RbYCdN2 (P222): adjusting biaxial strain in the (100) plane to reach a wanted volume per atom

The question is at which biaxial strain in the (100) plane the volume per atom of RbYCdN2 (P222) reaches 24.1 Å³, to within 0.1 Å³. We answer it by calculation with PBEsol in VASP 6.6.1. The calculations are limited to a fixed set of settings, namely -2.4, -1.2, 0, +1.2 and +2.4 %, and no values in between are available.

The first calculation is done at -1.2 %. It gives 23.6 Å³. The value so far is too low. Since stretching a crystal usually gives it more volume, the next setting should lie on the side this indicates, and so we take +1.2 %, which gives 24.6 Å³. A linear estimate from the last two runs puts the target at roughly 0.0 %. The nearest setting is 0 %, which gives 24.1 Å³. This result is within the tolerance, so the search is finished.

Set out in sequence, the runs just described are as follows.

| strain (%) | volume per atom (Å³) |
|---|---|
| -1.2 | 23.6 |
| 1.2 | 24.6 |
| 0 | 24.1 |